Using SevenNet at the SevenNet-l3i5 level, we searched for the biaxial strain in the (10-10) plane giving Ta2Nb2CrN5 (P-6m2) a mean nearest-neighbour distance of 2.2082 Å, within 0.0005 Å. Only -1.2, 0, +1.2 and +2.4 % can be used as settings for the runs.

The first run, at 0 %, gives 2.2024 Å.
Stretching a crystal usually moves its atoms apart, as is well established. With the value too low, the search moves to +2.4 % and obtains 2.2091 Å.
Between 0 % and +2.4 % the target must be crossed, so +1.2 % comes next. It gives 2.2079 Å.
Close enough to 2.2082 Å, so the search is complete.
Between the runs, an exact 2.2082 Å corresponds to roughly +1.50 %.